## Finding the biaxial strain in the (001) plane that gives CsTlF3 (Fm-3m) the wanted mean nearest-neighbour distance

Here the target is a mean nearest-neighbour distance of 2.408 Å for CsTlF3 (Fm-3m), within 0.002 Å, and the quantity we vary is the biaxial strain in the (001) plane. Calculations are done with LDA in VASP. Keep in mind that calculations are available only at -2, -1, 0, +1 and +2 %, so the answer has to be one of these settings.

A first run at 0 % gives 2.421 Å. So far the result is too high. Recall that stretching a crystal usually moves its atoms apart. Following that, we try -2 % next and obtain 2.393 Å. Drawing a straight line through the last two results, we expect the target at about -0.9 %. The nearest setting we can use is -1 %, and it gives 2.407 Å. The target is met within the tolerance, and the search is complete.

The following table gathers every run from the steps above, in the order they were made.

| strain (%) | mean nearest-neighbour distance (Å) |
|---|---|
| 0 | 2.421 |
| -2 | 2.393 |
| -1 | 2.407 |